Which of 15 crystals that contain calcium has an effective hole mass of 1.00 mₑ, within a tolerance of 0.10 mₑ? To answer this, the effective hole mass of individual candidates is calculated in turn with PBE in Quantum ESPRESSO 7.5.

For each candidate, the band gap has been determined in previous calculations, as summarised in the table below.

```
candidate,structure,band gap (eV)
Ca3BiN,Pm-3m,0.4
Na2Ca6BiSbO12,R-3,2.0
CaMgH4,P2_1/m,2.4
SrCaTeS,R3m,1.5
Cs2Ca2BrCl5,I4/mmm,5.0
CaZrAl2O6,P4/mmm,1.8
Ca3Mn2O7,Cmcm,0.3
SrCaF4,R-3m,6.8
CaPbF4,R-3m,4.7
BaCa7Zn4S12,Pm,2.3
CaMg2N2,P-3m1,2.0
Ca3PCl3,Pm-3m,1.8
CaHf2PbO6,I-42m,3.4
CaSnSe2,R-3m,1.0
CaSe,rock salt,2.1
```

The choice of candidates draws on earlier results for crystals that contain calcium, which indicate that a larger band gap mostly goes together with a larger effective hole mass.

The calculation for SrCaF4, taken first, gives 3.63 mₑ. The result is above the target, which points to a crystal with a smaller band gap. For CaHf2PbO6, with a band gap of 3.4 eV, the value obtained is 1.43 mₑ. The straight line defined by the last two results reaches the target at a band gap of approximately 2.7 eV. The next calculation is therefore made for CaMgH4, whose band gap of 2.4 eV is closest, and gives 1.05 mₑ. This crystal is therefore the one that was sought, and the search ends after three runs.